The task is to find the number of layers at which ZrSe2 (CdI2 type) has a band gap of 0.527 eV, to within 0.009 eV. The answer is sought through r2SCAN calculations in VASP. Structural relaxation had been carried out earlier with PBE+D3(BJ). Runs can be performed only at 1, 2, 3 and 4 layers.

The initial run is made at 4 layers and gives 0.501 eV. The search began at the end of the range. That first value was too low. So the remaining settings all lie on one side. Next comes 2 layers, which gives 0.577 eV. Since the results at 2 layers and 4 layers bracket the target, 3 layers, which lies between the two, is tried next and gives 0.528 eV. This falls within the tolerance of the target, so the search ends.